Searching crystals that contain fluorine for a chosen mean nearest-neighbour distance

Which of 14 crystals that contain fluorine has a mean nearest-neighbour distance of 1.929 Å, within 0.030 Å? We calculate the mean nearest-neighbour distance with LDA in VASP 6.6.1, one candidate at a time.

We already know the mean atomic mass of every candidate, as the table shows.

```
candidate,mean atomic mass (u)
Cs2SnF6 (P-3m1),55.39
RbCuF3 (cubic perovskite),41.20
CsKWF6 (P4/nmm),52.20
KHF2 (I4/mcm),19.53
ZrCoF6 (Fm-3m),33.02
RbLaF4 (R-3m),50.06
KLi3F4 (Pm-3m),16.99
AlF3 (ReO3 type),20.99
Li2BiF5 (I4/m),39.73
NbPF (P-6m2),47.63
BaAuTeF (P4/nmm),120.22
CsSrF3 (cubic perovskite),55.50
CsKWF6 (F-43m),52.20
LiFeF3 (Cmc2_1),23.96
```

The choice follows a trend seen in earlier results for crystals that contain fluorine. Those with a higher mean atomic mass mostly have a larger mean nearest-neighbour distance.

For ZrCoF6, our first candidate, the mean nearest-neighbour distance is 1.966 Å.

Too high. A lower mean atomic mass should help, so we try LiFeF3 (23.96 u) and get 1.914 Å.

So this is the crystal we want. The search takes two runs in total.